KZr2BiO6 (Pmm2): minimum direct gap against pressure

This search varies the pressure for KZr2BiO6 (Pmm2). The target is a minimum direct gap of 3.454 eV, give or take 0.020 eV. The calculations use AM05 in Quantum ESPRESSO. Structure relaxation was done separately, with PBE. Runs are possible only at 0, 2.5, 5 and 10 GPa.

At 0 GPa, the first run yields 3.279 eV. The first run sat at the edge of the available settings. Its value came out too low. All remaining candidates lie on one side, and 5 GPa is next. It yields 3.446 eV. This result meets the target. The search stops after two runs.